**Finding the biaxial strain in the (10-10) plane at which Hf (hcp) reaches a target mean nearest-neighbour distance**

I looked for the biaxial strain in the (10-10) plane that brings the mean nearest-neighbour distance of Hf (hcp) to 3.14 Å, within 0.01 Å, using PBE in CP2K and trying one setting after another. The settings open to us are -1.5, -0.75, 0, +0.75 and +1.5 %, and no other values can be run.

My starting point was +1.5 %, and the result there was 3.17 Å. The value so far was too high, and since stretching a crystal usually moves its atoms apart, the next setting had to lie on the side that corrects this. I chose +0.75 %, which gave 3.16 Å.

The last two runs, joined by a straight line, point to about -0.75 %. I ran the nearest setting available, -0.75 %, which came out at 3.12 Å. A linear estimate from the last two runs gives roughly 0.00 %, and since 0 % is the nearest available setting, I ran that and obtained 3.14 Å. Since this lies within the tolerance, the search was complete after four runs.